Using PBEsol in VASP 6.6.1, we look for the share of Ti replaced by Ge at which TiO2 (Fd-3m) reaches a density of 2.053 g/cm³, allowing 0.050 g/cm³ either way. Runs can only be done at the following settings: 0, 25, 50, 75 and 100 %.

Our first run is at 50 %, with a result of 2.256 g/cm³. The value is too high, but one run does not show the direction. We try 75 % next and get 2.508 g/cm³. A linear estimate based on the last two runs lands at about 30 %. The run at the nearest setting, 25 %, gives 2.035 g/cm³. That lands within the tolerance, so we are done after three runs.